### Searching over the strain along [001] under uniaxial stress for a wanted transverse strain of Na2Se (antifluorite)

Here we search for the strain along [001] under uniaxial stress that gives Na2Se (antifluorite) a transverse strain of 0.22 %, to within 0.05 %. The calculations are done with PBE, using VASP 6.6.1. The settings available to us are limited to -2, -1, +1 and +2 %, so the search has to stay within these values.

The first run, at -2 %, gives 0.50 %.

The value so far is too high. We know that a crystal that is stretched in one direction usually shrinks across it, so the next setting should lie on the side this points to. We try -1 %, which gives 0.25 %. That result lies within the tolerance, and we can stop here. The search took two runs.